## Picking a crystal by basal-plane product of resistivity and mean free path among crystals that contain hafnium

Among 10 crystals that contain hafnium, I looked for one with a basal-plane product of resistivity and mean free path of 17.1 ×10⁻¹⁶ Ω m², give or take 1.0 ×10⁻¹⁶ Ω m². Each candidate was calculated separately with r2SCAN in the unnamed plane-wave code.

These are the Fermi velocity values from earlier calculations, one per candidate:

| candidate | mean Fermi velocity (×10⁵ m/s) |
|---|---|
| HfTaN2 (P-3m1) | 5.032 |
| LiHf2 (I4/mmm) | 4.086 |
| Hf2PC (P-3m1) | 3.619 |
| HfWC (P3m1) | 2.391 |
| HfNbC2 (R-3m) | 6.721 |
| HfTaC2 (P4/mmm) | 8.508 |
| HfNbSi2 (R-3m) | 4.158 |
| HfAu2 (I4/mmm) | 3.266 |
| HfWN (P3m1) | 6.471 |
| HfNbCN (P3m1) | 3.019 |

The earlier results for crystals that contain hafnium point to a trend: a higher Fermi velocity mostly goes along with a smaller basal-plane product of resistivity and mean free path. That's what guides the choice here.

I started with HfTaN2, which gives 8.2 ×10⁻¹⁶ Ω m². That's too low, so next is a crystal with a lower Fermi velocity: LiHf2, at 4.086 ×10⁵ m/s. It gives 17.3 ×10⁻¹⁶ Ω m². So the answer is LiHf2, with 17.3 ×10⁻¹⁶ Ω m² (17.1 ×10⁻¹⁶ Ω m² wanted), found after two runs.